This section searches 10 crystals that contain barium for an electronic permittivity of 2.341 within 0.100, calculating one candidate at a time with PBEsol in VASP.

Values of the band gap are available for every candidate from prior calculations. They are given in the table.

<table>
<tr><th>candidate</th><th>band gap (eV)</th></tr>
<tr><td>BaSrVGaO6 (F-43m)</td><td>1.5</td></tr>
<tr><td>Ba2LaTaO6 (Fm-3m)</td><td>3.5</td></tr>
<tr><td>BaSrNbBiO6 (I-4)</td><td>2.2</td></tr>
<tr><td>BaZr2PbO6 (Cm)</td><td>3.4</td></tr>
<tr><td>BaSrScTaO6 (F-43m)</td><td>3.1</td></tr>
<tr><td>Ba3SrF8 (Pm-3m)</td><td>6.5</td></tr>
<tr><td>BaSb2O6 (P-31m)</td><td>3.0</td></tr>
<tr><td>BaSrZrHfO6 (F-43m)</td><td>3.4</td></tr>
<tr><td>Ba3SrO4 (Pm-3m)</td><td>1.9</td></tr>
<tr><td>BaSrBrN (R3m)</td><td>1.5</td></tr>
</table>

Within crystals that contain barium, those with a larger band gap have in earlier results mostly shown a lower electronic permittivity. The next candidate is chosen with this in mind.

The first candidate is Ba3SrO4, whose electronic permittivity comes out as 4.194.

Since the value is too high, the search moves to a larger band gap and takes BaZr2PbO6 (3.4 eV), which yields 5.497.

The rule of thumb fails for BaZr2PbO6, whose result moved away from the target. Factors other than the band gap evidently contribute, and further candidates are examined. Being above the target, the result points to a crystal with a larger band gap. For Ba3SrF8, with 6.5 eV, the calculation gives 2.389.

The crystal sought has thereby been found, after three runs in total.